The question here is at which biaxial strain in the (0001) plane the mean nearest-neighbour distance of CdS (wurtzite) reaches 2.535 Å, within 0.001 Å, and we answer it with PBEsol calculations in VASP 6.6.1. What we have to work with is a fixed set of settings, namely 0, +0.5, +1 and +1.5 %.

First we try +1.5 %. That gives 2.539 Å. The value so far is too high, and since stretching a crystal usually moves its atoms apart, the next setting to try is +0.5 %, which gives 2.530 Å. Drawing a straight line through the last two points puts the target near +1.06 %, so we go to +1 %, the closest available setting, and get 2.535 Å. That is within the tolerance of the target, so the search stops here.